Among 12 crystals that contain hafnium we look for a crystal whose mean nearest-neighbour distance is 2.6410 Å to within 0.0300 Å. Each candidate is calculated separately with MACE-MPA-0, using MACE. For all candidates the mean atomic mass is known in advance:

| candidate | structure | mean atomic mass (u) |
|---|---|---|
| HfTa2C3 | Immm | 96.1 |
| HfSi2GeO8 | Immm | 36.3 |
| HfReSi | P-62m | 130.9 |
| HfIrRu2O8 | C2/m | 58.4 |
| HfCdCu2S4 | I-42m | 68.3 |
| ZrHfSiGe | Pmmm | 92.6 |
| HfTiC2 | P4/mmm | 62.6 |
| HfTaSi2 | Pmmm | 103.9 |
| HfSi3O8 | Immm | 32.6 |
| ZrHf5N6 | P4/mmm | 89.0 |
| HfSiGe2O8 | P2/m | 40.0 |
| ZrHf2SiO8 | I-4m2 | 50.4 |

For crystals that contain hafnium, earlier results indicate that a higher mean atomic mass mostly goes with a larger mean nearest-neighbour distance. The search uses this relation. We start with HfIrRu2O8, which gives 1.9953 Å. The value is too low. Moving to a higher mean atomic mass, we calculate HfTaSi2, whose mean atomic mass is 103.9 u, and obtain 2.6477 Å. The search ends with HfTaSi2, which gives 2.6477 Å, close enough to 2.6410 Å. This took two runs.